The question addressed here is which of 12 crystals of the CsCl type reaches a lattice parameter a of 3.2991 Å, with a tolerance of 0.0100 Å. It is answered by calculating the lattice parameter a with r2SCAN in VASP, candidate by candidate.

The values of the mean atomic mass, known beforehand for all candidates, are given in the table below.

| candidate | mean atomic mass (u) |
|---|---|
| YTl | 146.64 |
| ZrIr | 141.72 |
| AlAg | 67.43 |
| RhPb | 155.06 |
| InRh | 108.86 |
| TiZn | 56.62 |
| AlRh | 64.95 |
| AlCo | 42.96 |
| GaRh | 86.32 |
| TiNi | 53.28 |
| AgF | 63.43 |
| InPt | 154.95 |

The search is guided by earlier results for crystals of the CsCl type: in these, a higher mean atomic mass is mostly accompanied by a larger lattice parameter a.

The initial calculation, for AgF, returns 2.9759 Å. This lies below the target. With its higher mean atomic mass of 108.86 u, InRh is calculated next and gives 3.2093 Å. Too low. The search turns to ZrIr, whose mean atomic mass of 141.72 u is higher, and finds 3.2970 Å. This is close enough to the target of 3.2991 Å, and the search concludes with this crystal after three runs.